This example searches 13 crystals that contain vanadium for a density of 6.1 g/cm³, within 0.2 g/cm³. Using UPET 0.3.1 with PET-OMat-S, we calculate the candidates one by one.

For each candidate we already know the mean atomic mass, as the following table shows.

```
candidate  structure  mean atomic mass (u)
Ba2VRuO6      P4/mmm                 52.27
LuYV2O8          I-4                 41.15
Hf3VN4          Imm2                 80.31
MgV2GeO8        Amm2                 27.23
VNi3Si3Ge         Pm                 47.99
VCrO3            R32                 30.19
VCrN2           Pmm2                 32.74
GdErV2O8       I-4m2                 46.20
HfTiV2O8        C222                 38.02
VNiPd           Imm2                 72.02
VCr2N3         P-3m1                 32.83
VMoGe4        Pmc2_1                 72.90
K3TaV2O9      P4/mmm                 36.27
```

Earlier results for crystals that contain vanadium show that those with a higher mean atomic mass mostly have a higher density, and this guides the choice of candidates.

The search starts with MgV2GeO8, which gives 3.8 g/cm³.

Below the target: a higher mean atomic mass is needed, and VNi3Si3Ge, at 47.99 u, gives 6.1 g/cm³.

With this result the search ends: this crystal is the one that was looked for.